Finding the pressure that gives V (bcc) a target Fermi velocity

The search looks for the pressure that brings the Fermi velocity of V (bcc) to 4.20 ×10⁵ m/s within 0.01 ×10⁵ m/s, using LDA calculations in SIESTA. Each run must use one of the following settings: 0, 3, 6 and 12 GPa.

The first run, at 6 GPa, gives 4.33 ×10⁵ m/s. This is too high, and one run does not show which way to go, so a second run is made at 12 GPa. It gives 4.45 ×10⁵ m/s. From a straight line through the last two results, the target lies near -0.5 GPa. At 0 GPa, the closest available setting, the result is 4.20 ×10⁵ m/s. With this result inside the tolerance, the search for 4.20 ×10⁵ m/s is complete.

The table below lists all runs described above, in the order in which they were made.

| pressure (GPa) | mean Fermi velocity (×10⁵ m/s) |
|---|---|
| 6 | 4.33 |
| 12 | 4.45 |
| 0 | 4.20 |